Sought here is a crystal among 9 films with (001) faces with an ionisation energy of 6.176 eV, within 0.200 eV. Values come from revTPSS in VASP, one candidate at a time. Before the calculations, each structure was relaxed with PBE. From earlier calculations, each candidate has a known band gap:

| candidate | crystal structure | film | band gap (eV) |
|---|---|---|---|
| LuScO3(001) | – | 12 Å, O at the surface | 4.1 |
| TiGe2O6(001) | C2 | 11.7 Å | 4.3 |
| LiAlO2(001) | P4_12_12 | 9.4 Å | 3.9 |
| AlBiO3(001) | C2/m | 13.5 Å | 1.7 |
| Lu2Sc2SeO5(001) | – | 12 Å, Se at the surface | 0.5 |
| ZrTiO4(001) | P2_1 | 10.3 Å | 2.8 |
| MgO(001) | Pm-3n | 9.4 Å | 0.9 |
| MgF2(001) | rutile | 6.2 Å | 6.5 |
| Si3Ge(001) | Cmcm | 7.8 Å, H-capped | 1.2 |

Guiding the choice is a trend from earlier results for films with (001) faces: those with a larger band gap mostly have a higher ionisation energy.

The first candidate is Si3Ge(001), and its ionisation energy comes out as 4.766 eV.

Since the result falls short of the target, ZrTiO4(001) follows, with a larger band gap of 2.8 eV, and yields 4.222 eV.

Against expectation, ZrTiO4(001) lands further from the target. Clearly band gap alone does not decide, and the search continues. With the value too low, TiGe2O6(001) is tried next for its larger band gap of 4.3 eV. Result: 8.285 eV.

Linear estimate: a band gap near 3.5 eV. The closest remaining candidate is LiAlO2(001) at 3.9 eV, which yields 6.316 eV.

This crystal is the one sought, matching 6.176 eV. The search ends after four runs.